The task is to find, among 9 crystals that contain yttrium, one whose band gap is 4.2 eV within 0.2 eV. Candidates are calculated one by one with PBEsol, using the unnamed code.

Earlier calculations give the mean nearest-neighbour distance of each candidate, as listed in the following table.

```
candidate	mean nearest-neighbour distance (Å)
YSc2InO6 (R3)	2.1041
Y2ScCu3O6 (C2/m)	1.9066
YFeSi (P4/nmm)	2.4856
Y2Si (R-3m)	2.8095
YScTa2O8 (Cm)	1.9659
LaYAl2O6 (R32)	1.9831
Y2O3 (Ia-3)	2.2411
Y2BeAs2Te (P-6m2)	2.4922
YSc2F9 (Cmmm)	2.0266
```

Among crystals that contain yttrium, a larger mean nearest-neighbour distance has mostly gone together with a smaller band gap in earlier results, and the search makes use of this.

The first candidate is YSc2F9, whose band gap comes out at 6.3 eV. Being too high, the value points to a larger mean nearest-neighbour distance. Accordingly, Y2O3 (2.2411 Å) is calculated next, giving 4.1 eV. Here the target of 4.2 eV is met, and the crystal in question has been found after two runs.